Finding a crystal with a given band gap among crystals that contain sodium

The task: among 8 crystals that contain sodium, find one with a band gap of 1.351 eV, give or take 0.080 eV. Each candidate is calculated separately with PBEsol+U, using VASP 6.6.1. Before these calculations, the crystal structures had been relaxed with PBEsol. To guide the choice, we use the mean atomic mass, which is known for all candidates:

```
candidate           mean atomic mass (u)
NaAuRe2O8 (I-4)                    60.03
NaCrO2 (C2/m)                      26.75
NaEuHfWO6 (F-43m)                  63.33
NaLaTaFeO6 (F-43m)                 49.47
NaCrSe2 (R-3m)                     58.23
NaCoO2 (R-3m)                      28.48
Na2Cu2TeO6 (C2/m)                  36.06
NaLiCo2O4 (R-3m)                   26.47
```

To choose the next candidate, we use a trend from earlier results for crystals that contain sodium: where the mean atomic mass is higher, the band gap is mostly smaller. We start with NaAuRe2O8, which gives 1.182 eV. Since the result is too low, NaCrSe2 comes next. Its mean atomic mass of 58.23 u is lower. The calculation gives 0.552 eV. Contrary to what we expected, NaCrSe2 is further from the target. Clearly, more than the mean atomic mass matters. Being below the target, the result points to a lower mean atomic mass. For NaLaTaFeO6 (mean atomic mass 49.47 u), the calculation gave 1.405 eV. This crystal meets the target, and we have found it after three runs.